### Looking through crystals that contain aluminium for a crystal of the right effective electron mass

Here the search is over 9 crystals that contain aluminium for an effective electron mass of 0.552 mₑ, allowing 0.020 mₑ. The calculations are done one at a time with LDA in VASP. For the structures themselves, a relaxation with PBE+D3(BJ) was done first, and these calculations start from it.

The table below lists the band gap of each candidate, as known from earlier calculations.

\begin{tabular}{lr}
\hline
candidate & band gap (eV) \\
\hline
AlGa9In2Se12 (P31m) & 0.6 \\
Al8Te3Se3S2 (P3m1) & 0.6 \\
AlGaIn2TeSe3 (Cm) & 0.5 \\
Al2Ga9InSe12 (P31m) & 0.8 \\
AlGaTe2 (P3m1) & 0.3 \\
ZnAl2P2I2 (Fmm2) & 0.6 \\
Al2SeS (P-6m2) & 1.1 \\
AlAgCl4 (C2/m) & 2.7 \\
AlS (P6\_3mc) & 1.3 \\
\hline
\end{tabular}

Earlier results for crystals that contain aluminium suggest that a larger band gap usually goes with a larger effective electron mass, and we use that to guide the choice.

1. For the first calculation I took Al2SeS. The result is 0.485 mₑ.
2. That is too low, so the next candidate should have a larger band gap: AlS, with 1.3 eV. It gives 0.552 mₑ.

This crystal matches the target within tolerance, which ends the search.